Wanted is the biaxial strain in the (10-10) plane at which the in-plane stress of ZnCO3 (R-3c) comes to 2.588 GPa, give or take 0.500 GPa. The answer comes from calculations with PET-OMat-S in UPET. The available settings are limited to -3, -1.5, +1.5 and +3 %.

A first calculation at -1.5 % yields -3.130 GPa. So far the value is too low. It is known that more stretching needs more tensile stress. This points to +1.5 % as the next setting. The result is 2.703 GPa.

At +1.5 %, the value of 2.703 GPa meets the target of 2.588 GPa. Interpolated between the runs, the setting for exactly 2.588 GPa is about +1.44 %.